## On the biaxial strain in the (010) plane required for a given density of Al3GaO6 (Cm)

At what biaxial strain in the (010) plane does the density of Al3GaO6 (Cm) reach 3.81 g/cm³, to within 0.01 g/cm³? This question is addressed here by calculations with PBE in the unnamed plane-wave code. The set of settings at which calculations were possible is limited to 0, +1.5, +3 and +4.5 %.

At +3 %, the initial run yields 3.90 g/cm³.
The value obtained so far is too high. Since stretching a crystal usually lowers its density, the next run uses +4.5 %, which gives 3.81 g/cm³.
This lies within the tolerance around the target of 3.81 g/cm³, and the search ends after two runs.